Which of 11 crystals of space group Cmmm has a shear modulus of 125.15 GPa, within 4.00 GPa? We calculate the shear modulus one candidate at a time with PET-OMat-S in UPET. From earlier calculations we already know the mean nearest-neighbour distance of each candidate:

\begin{tabular}{lr}
\hline
candidate & mean nearest-neighbour distance (Å) \\
\hline
Y2MgNiAu & 2.8250 \\
TiNbMo2 & 2.7154 \\
Ti3MoN4 & 2.1153 \\
Al3Ga & 2.8729 \\
VPbO4 & 1.9932 \\
Ta3NbC4 & 2.2330 \\
TiAl2 & 2.7280 \\
W3MoO12 & 1.9200 \\
TaNb3N4 & 2.1996 \\
TiMo3 & 2.7149 \\
AgMo & 2.6579 \\
\hline
\end{tabular}

Earlier results for crystals of space group Cmmm show that those with a larger mean nearest-neighbour distance mostly have a lower shear modulus. We use this to guide the choice.

1. First up is TiNbMo2. Its shear modulus is 41.33 GPa.
2. The value falls short, so we look for a smaller mean nearest-neighbour distance. Ti3MoN4 has 2.1153 Å and gives 128.39 GPa.

That meets the target of 125.15 GPa, and this crystal is the one we were after.